The aim of this numerical experiment is to find the pressure at which the density of Ge2SnTe3 (P4/mmm) reaches 6.18 g/cm³, within 0.05 g/cm³, using PBE calculations in CP2K. Runs are available at 0, 2, 4, 6 and 8 GPa and at no other setting.

At 0 GPa, the starting point of the search, the result is 6.08 g/cm³. As the current result is too low and pressure raises the density, the search continues on the side this indicates, with 2 GPa. That run gives 6.32 g/cm³. The target of 6.18 g/cm³ is bracketed by the results for 0 GPa and 2 GPa, two neighbouring settings, but both remain outside the tolerance. Of the two, 0 GPa comes closest with 6.08 g/cm³. Linear interpolation suggests that the target would be met at about 0.8 GPa.